This search concerns W4Te3Se5 (P3m1). We want the biaxial strain in the (0001) plane at which its volume per atom is 20.2 Å³, within 0.1 Å³. All runs use PBE+D3(BJ) in VASP. Pick the setting from this list: -3.6, -2.4, -1.2 and 0 %. Other values cannot be run.

At 0 %, the first run gives 21.4 Å³. So far the result is too high. We use a known fact here: stretching a crystal usually gives it more volume. This points to −2.4 %, which gives 20.6 Å³. We draw a straight line through the last two results. It meets the target at about −3.6 %. We run at −3.6 %, the closest setting we have, and get 20.2 Å³. This is close enough to 20.2 Å³. We stop after three runs.